### YAuO2 (P6_3/mmc): density as a function of strain along [11-20] under uniaxial stress

A search was made for the strain along [11-20] under uniaxial stress that brought the density of YAuO2 (P6_3/mmc) to 8.038 g/cm³, within 0.010 g/cm³, using calculations with PBEsol in VASP 6.6.1. The calculations were restricted to -3, -1.5, 0, +1.5 and +3 %, and no other settings were available.

The first run, at 0 %, gave 8.163 g/cm³. The current value was too high, and because stretching a crystal usually lowers its density, the search turned to the side this implied. At +1.5 % the result was 8.102 g/cm³.

The last two results, joined by a straight line, pointed to roughly +3.1 %. Since +3 % was the nearest available setting, the run was made there, giving 8.043 g/cm³. The value was within the tolerance, so the search concluded after three runs.